Which biaxial strain in the (001) plane brings the in-plane stress of Fe7Co (Im-3m) to 3.12 GPa, within 0.30 GPa, can be answered with SevenNet-l3i5 calculations in SevenNet, and that is what was done here. The choice is restricted to -2, -1, +1 and +2 %, since those are the only settings at which runs can be made.

The first run, at +1 %, gives 1.59 GPa. The value so far is too low, and since more stretching needs more tensile stress, the next setting to try is +2 %, which gives 3.31 GPa. That meets the target within the tolerance, so we can stop here. Between the runs, an interpolation puts the exact value of 3.12 GPa at roughly +1.89 %.